At which biaxial strain in the (0001) plane does the volume per atom of NbAl10W (P312) come to 15.8 Å³, within 0.1 Å³? This question is answered here with MACE-MPA-0 calculations in MACE. Only the settings -1.5, -0.75, 0, +0.75 and +1.5 % were available for the runs.

At +0.75 %, the first calculation gives 15.6 Å³.

Physics gives a clear hint here: stretching a crystal usually gives it more volume. With the value too low, the next setting to try was +1.5 %, and it produced 15.8 Å³.

With 15.8 Å³ at +1.5 %, the target of 15.8 Å³ is met, and the search was completed in two runs.